At what biaxial strain in the (100) plane does Rb2AgSb (Cmcm) reach a volume per atom of 36.19 Å³, to within 0.07 Å³? I run PBEsol calculations in VASP to answer that. Keep in mind that the setup allows -0.8, 0, +0.8 and +1.6 % and nothing else.

The first run, at 0 %, gives 36.60 Å³.
At this point the result is too high, and stretching a crystal usually gives it more volume. That points to -0.8 %, and the run there gives 36.15 Å³.
That is within the tolerance, and the search stops here.
Interpolating between the runs, exactly 36.19 Å³ would come at about -0.729 %.